Target lattice parameter c of GaAlSb2 (Cm): search over share of Sb replaced by As

The lattice parameter c of GaAlSb2 (Cm) is to reach 7.40 Å, within 0.03 Å, by choice of the share of Sb replaced by As. Runs use PBE in the unnamed code. No settings other than 0, 25, 50, 75 and 100 % are available for runs.

Starting at 25 % gives 7.46 Å. Too high, with no direction known from one run. A second run at 75 % yields 7.17 Å. The target lies between the results at 25 % and 75 %, so 50 % is next. It gives 7.32 Å. Between the neighbouring settings 25 % and 50 % the result passes 7.40 Å without either coming within the tolerance. The nearest result is 7.46 Å, for 25 %. A straight line between the two gives the target at about 36 %.

For reference, the complete sequence of runs is tabulated below.

```
share replaced (%)  c (Å)
25                   7.46
75                   7.17
50                   7.32
```